Among 8 crystals of space group I4mm, one is sought whose maximum zone-centre phonon frequency without LO shift lies within 20.00 cm⁻¹ of 750.05 cm⁻¹. Each candidate is calculated in turn with SevenNet-0 in SevenNet.

The table below lists the mean nearest-neighbour distance of each candidate, taken from earlier calculations.

| candidate | mean nearest-neighbour distance (Å) |
|---|---|
| KCo2SbAs | 2.5520 |
| LaIn2SiGe | 2.8151 |
| Mg2HfTiO6 | 1.9364 |
| In2Ni3Pd | 2.5769 |
| VSiGe | 2.6089 |
| GdMn2AlAs | 2.5467 |
| La4BiSb | 3.3250 |
| MoSiGe | 2.6552 |

Earlier work on crystals of space group I4mm shows that a larger mean nearest-neighbour distance is mostly found together with a lower maximum zone-centre phonon frequency without LO shift, and this is used to direct the search.

The first candidate is La4BiSb, and its maximum zone-centre phonon frequency without LO shift comes out at 106.65 cm⁻¹. The result falls short of the target. The next candidate therefore has a smaller mean nearest-neighbour distance: GdMn2AlAs (2.5467 Å), which gives 345.35 cm⁻¹. Too low. Moving to a smaller mean nearest-neighbour distance, the search takes Mg2HfTiO6, whose mean nearest-neighbour distance is 1.9364 Å, and obtains 838.46 cm⁻¹. After three runs, the search was stopped. The selection rule, applied to the data collected, places the required mean nearest-neighbour distance between 1.9364 Å and 2.5467 Å. No untried candidate lies within these bounds. Nearest result: Mg2HfTiO6, with 838.46 cm⁻¹.